We look for the biaxial strain in the (0001) plane that brings the volume per atom of HfTaSiC (R3m) to 14.92 Å³, to within 0.02 Å³, calculating with PET-MAD-S 1.6 in UPET 0.3.1. Calculations were possible only at -1.2, 0, +1.2 and +2.4 %.

The search begins at 0 %, with a result of 14.56 Å³. The value so far is too low. Since stretching a crystal usually gives it more volume, the next setting should lie on the side that corrects this, so we try +1.2 %, which gives 14.73 Å³. Going by a straight line through the last two runs, the target lies at about +2.5 %. So the next run is at +2.4 %, the nearest possible setting, which gives 14.93 Å³. Since the result now agrees with the target within the tolerance, no further runs are needed.